# Finding the pressure that gives AlGaIn2S6 (P-6m2) a target volume per atom

We looked for the pressure that brings the volume per atom of AlGaIn2S6 (P-6m2) to 20.559 Å³ (tolerance 0.020 Å³), calculating with PET-OMAD-S in UPET 0.3.1. The settings open to us are limited to 0, 0.5, 1 and 2 GPa.

A first calculation at 0 GPa yields 20.687 Å³. At this stage the value is too high. Given that pressure lowers the volume per atom, the next setting is 0.5 GPa, at 20.558 Å³. This is close enough to 20.559 Å³, and the search ends after two runs. An interpolation puts exactly 20.559 Å³ at about 0.496 GPa.